Among 9 crystals of space group I-42d that contain arsenic, the aim is an elastic constant C13 of 45 GPa (tolerance 1 GPa). Candidates are calculated one by one using PET-OMat-S in UPET. The table lists the mean nearest-neighbour distance for every candidate, taken from previous calculations.

```
candidate  mean nearest-neighbour distance (Å)
MgHfAs2                                   2.61
MgSiAs2                                   2.45
CdSnAs2                                   2.67
BeGeAs2                                   2.32
ZnSiAs2                                   2.42
BeSiAs2                                   2.30
ZnSnAs2                                   2.54
ZnGeAs2                                   2.48
In2AsP                                    2.61
```

The choice of the next candidate follows a trend seen in earlier results for crystals of space group I-42d that contain arsenic: a larger mean nearest-neighbour distance mostly accompanies a lower elastic constant C13.

We start with BeSiAs2, which gives 50 GPa.

The result exceeds the target. We turn to ZnSiAs2, whose mean nearest-neighbour distance is larger at 2.42 Å, and obtain 47 GPa.

Drawing a straight line through the last two results suggests a mean nearest-neighbour distance near 2.50 Å. The nearest remaining candidate is ZnGeAs2 (2.48 Å), giving 40 GPa.

From a straight line through the latest two points, the target corresponds to a mean nearest-neighbour distance of about 2.44 Å. We calculate MgSiAs2 (2.45 Å), the closest match, and obtain 46 GPa.

After four runs, this crystal is identified as the one sought.